**Dependence of the volume per atom of V2FeCuO7 (C2) on biaxial strain in the (010) plane**

The question is at which biaxial strain in the (010) plane the volume per atom of V2FeCuO7 (C2) reaches 12.492 Å³, within 0.010 Å³. Calculations with SevenNet-l3i5 in SevenNet 0.13.0 answer it. Calculations are available only at 0, +0.8, +1.6 and +2.4 %, so the answer must be chosen from these settings.

The first run, at 0 %, gives 12.334 Å³. Because stretching a crystal usually gives it more volume, a value that is too low calls for a move to +0.8 %. That setting gives 12.409 Å³. The last two points, joined by a straight line, meet the target at roughly +1.69 %. The closest available setting is +1.6 %, with a result of 12.487 Å³. The result is within the tolerance, which ends the search after three runs.